Here we search for the biaxial strain in the (001) plane that gives TiNb3CN3 (P4/mmm) a density of 7.53 g/cm³, within 0.02 g/cm³, using PBEsol in VASP 6.6.1. Only the settings -2, -1, 0, +1 and +2 % are available for runs.

The first run, at 0 %, gives 7.63 g/cm³. The current value is too high. Since stretching a crystal usually lowers its density, we choose +1 %, and the result is 7.52 g/cm³. This meets the target within the tolerance, and the search ends.